## Screening crystals of two elements for a target linear thermal expansion coefficient at 300 K

Which of 13 crystals of two elements has a linear thermal expansion coefficient at 300 K of 51.77 ×10⁻⁶/K, within 2.00 ×10⁻⁶/K? The linear thermal expansion coefficient at 300 K is calculated with PBEsol in Quantum ESPRESSO, one candidate at a time. The table below lists the Debye temperature of every candidate, taken from earlier calculations.

```
candidate	elastic Debye temperature (K)
RbBr (CsCl type)	159.2
OsAs2 (Pnnm)	433.6
AlSb (wurtzite)	279.4
RbCl (CsCl type)	197.3
RuSe2 (Pa-3)	450.5
IrRu (P4/mmm)	515.0
MgO (rock salt)	922.2
PbF2 (fluorite)	226.8
AlOs (CsCl type)	431.8
PtSn2 (fluorite)	190.4
ZrTe (WC type)	326.9
VMo (Cmmm)	430.2
Li2Se (antifluorite)	384.3
```

In crystals of two elements, as earlier results show, the linear thermal expansion coefficient at 300 K is mostly smaller where the Debye temperature is higher. This points to which candidate to take.

For the first candidate, PbF2, the calculation gives 27.19 ×10⁻⁶/K.

This is too low, so the next candidate should have a lower Debye temperature: PtSn2, with 190.4 K. It gives 11.53 ×10⁻⁶/K.

The rule of thumb fails for PtSn2, whose result moved away from the target. So the Debye temperature is not the whole story. We continue the search. To bring the value up, we pick a crystal whose Debye temperature is lower: RbBr, at 159.2 K. The result is 52.27 ×10⁻⁶/K.

This crystal meets the target of 51.77 ×10⁻⁶/K within the tolerance, so it is the one we wanted.